Aim of these runs: find the pressure at which the minimum direct gap of Cs2LiSbI6 (Fm-3m) comes to 2.17 eV within 0.01 eV. Method: PBEsol, program: VASP 6.6.1. Runs are possible at 0, 1.5, 3 and 6 GPa only, so I have to work with those points.

Run 1, at 0 GPa, gives 2.13 eV. With the first run at an end of the range and its value too low, only settings on one side remain. I tried 1.5 GPa and got 2.17 eV. This is close enough to 2.17 eV, and the search ends.